From a set of 9 crystals that contain phosphorus, a crystal with a minimum direct gap of 2.475 eV, within 0.040 eV, is to be found. For this, HSE06 calculations in VASP are carried out on one candidate after another.

For each candidate, the volume per atom has already been calculated. The values are as follows.

<table>
<tr><th>candidate</th><th>structure</th><th>volume per atom (Å³)</th></tr>
<tr><td>Al4Sb2AsP</td><td>Cm</td><td>25.2</td></tr>
<tr><td>CsMg4As2P</td><td>P4/mmm</td><td>26.3</td></tr>
<tr><td>NaBeP</td><td>P6_3/mmc</td><td>17.0</td></tr>
<tr><td>GaIn6P7</td><td>R3</td><td>24.8</td></tr>
<tr><td>CdGeP2</td><td>I-42d</td><td>22.5</td></tr>
<tr><td>KMg4As2P</td><td>P4/mmm</td><td>24.8</td></tr>
<tr><td>Ba4BiPSe</td><td>I4mm</td><td>43.9</td></tr>
<tr><td>Li6PIO5</td><td>F-43m</td><td>11.4</td></tr>
<tr><td>Ga4As3P</td><td>P-43m</td><td>22.2</td></tr>
</table>

For crystals that contain phosphorus, the minimum direct gap is mostly smaller where the volume per atom is larger, according to earlier results. This relation informs the selection.

1. For KMg4As2P, the first candidate, the result is 2.009 eV.
2. Since the value falls short of the target, the next candidate should have a smaller volume per atom. The calculation for CdGeP2, whose volume per atom is 22.5 Å³, gives 1.708 eV.
3. The result for CdGeP2 departs from the expected trend and lies further from the target. This indicates that the volume per atom alone does not govern the outcome. The search proceeds nonetheless. To bring the result up, a candidate with a smaller volume per atom is needed. The next calculation is for NaBeP, with a volume per atom of 17.0 Å³, and gives 2.477 eV.

With this result inside the tolerance, the search identifies this crystal as the one sought.